At which share of P replaced by As does the mean nearest-neighbour distance of InP (zinc blende) come to 2.5618 Å, within 0.0050 Å? This question is answered here with PBEsol calculations in the unnamed code. Only the settings 0, 25, 50, 75 and 100 % were available for the runs.

The first run, at 50 %, gives 2.5756 Å. This value is higher than the target, and to find out which way to go a second run was made at 100 %, which gives 2.6365 Å.

The last step went in the wrong direction, so the next run was made on the other side at 25 %, which gives 2.5607 Å. This value is sufficiently close to the target, and so no further runs were needed. If one interpolates between the runs, the value of exactly 2.5618 Å would lie at about 26.8 %.

To give a complete picture, the runs are set out below in the same order in which they were made.

```
share replaced (%)  mean nearest-neighbour distance (Å)
50                                               2.5756
100                                              2.6365
25                                               2.5607
```